Screening of crystals of space group P6_3/mmc that contain tellurium for a chosen density of states near the Fermi level

The aim is to identify, among 8 crystals of space group P6_3/mmc that contain tellurium, one with a density of states near the Fermi level of 0.434 states/eV per atom (within 0.006 states/eV per atom), calculating candidates one after another with PBEsol in GPAW.

Earlier calculations provide the volume per atom of each candidate, as given in the table below.

| candidate | volume per atom (Å³) |
|---|---|
| BaTaTe3 | 30.854 |
| ScTe | 24.246 |
| TaPbTe3 | 28.760 |
| SrTaTe3 | 29.929 |
| CsTaTe3 | 34.162 |
| NiTe | 17.754 |
| BaZrTe3 | 32.804 |
| HgTe | 33.472 |

In earlier results for crystals of space group P6_3/mmc that contain tellurium, a larger volume per atom usually came with a lower density of states near the Fermi level. Candidates were selected with this in mind.

For NiTe, the first candidate, the result is 0.579 states/eV per atom.

Too high. A crystal with a larger volume per atom is chosen, SrTaTe3 (29.929 Å³), and gives 0.450 states/eV per atom.

From a straight line through the two most recent results, the target corresponds to a volume per atom of roughly 31.439 Å³. The nearest remaining candidate, BaTaTe3 (30.854 Å³), gives 0.432 states/eV per atom.

This crystal is therefore the one sought, and the search ends here.